## A target density among crystals that contain oxygen

We search 14 crystals that contain oxygen for a density of 4.367 g/cm³. The tolerance is 0.200 g/cm³. Candidates are calculated one at a time with PBE+D3(BJ) in CP2K.

For each candidate, the mean atomic mass is already known:

```
candidate  structure  mean atomic mass (u)
SiO2        I4_1/amd                    20
Bi4S3O3           C2                    98
Ba2CaPbO      P4/mmm                   108
Mg6SeSO4       P-3m1                    27
AlInO3          C2/m                    38
Sr3SnO         Pm-3m                    80
BaCa3O4         C2/m                    40
K4ZnCd3O6         P1                    47
HgO2            Pa-3                    78
PbO2          rutile                    80
MgZn4O5          R3m                    37
AlHO2           Pnnm                    15
CeO2          rutile                    57
Mg4ZnO5         I4/m                    24
```

Earlier results for crystals that contain oxygen show a trend. Those with a higher mean atomic mass mostly have a higher density. We use this to guide the choice.

1. The first candidate is PbO2. Its density comes out as 9.054 g/cm³.
2. We are above the target. We pick a crystal with a lower mean atomic mass. That is SiO2, with 20 u, and it gives 3.821 g/cm³.
3. The linear estimate from the last two results is a mean atomic mass of about 26 u. Among the remaining candidates, Mg6SeSO4 is nearest, with 27 u. The result is 3.551 g/cm³.
4. This goes against the rule of thumb: Mg6SeSO4 lies further from the target. The mean atomic mass alone does not decide the outcome. We go on. We are below the target. We pick a crystal with a higher mean atomic mass. That is BaCa3O4, with 40 u, and it gives 4.188 g/cm³.

This crystal is the one sought. The search took four runs.